# Adjusting biaxial strain in the (10-10) plane to reach a chosen in-plane stress in HfCo6Ge6 (P6/mmm)

Aim: find the biaxial strain in the (10-10) plane at which the in-plane stress of HfCo6Ge6 (P6/mmm) reaches 2.80 GPa, within 0.60 GPa. Calculations with PET-MAD-S 1.6 in UPET 0.3.1 answer this. The choice of setting is limited to -1.6, -0.8, +0.8 and +1.6 %.

Start at +1.6 %. The run gives 5.73 GPa.

The value is too high. We know that more stretching needs more tensile stress. So we move to -0.8 %. The result is -3.26 GPa.

From the last two runs, a straight line puts the target at about +0.82 %. At +0.8 %, the closest setting, the run gives 3.00 GPa.

This lies within the tolerance. The search is complete after three runs.